At which biaxial strain in the (001) plane does the maximum zone-centre phonon frequency without LO shift of MgGa2GeN4 (Pmm2) come to 761.6 cm⁻¹, within 1.0 cm⁻¹? Calculations with PBEsol in VASP 6.6.1 answer this. At present, the runs are limited to -2, -1, 0, +1 and +2 %.

The first run, at -2 %, gives 767.7 cm⁻¹. Starting from an end of the range produced a value that was too high, so all remaining candidates lie on one side. Next in line is -1 %, with a result of 761.3 cm⁻¹. Since this lies within the tolerance of the target, no further runs are needed. Interpolated between the runs, -1.05 % is roughly where exactly 761.6 cm⁻¹ would be reached.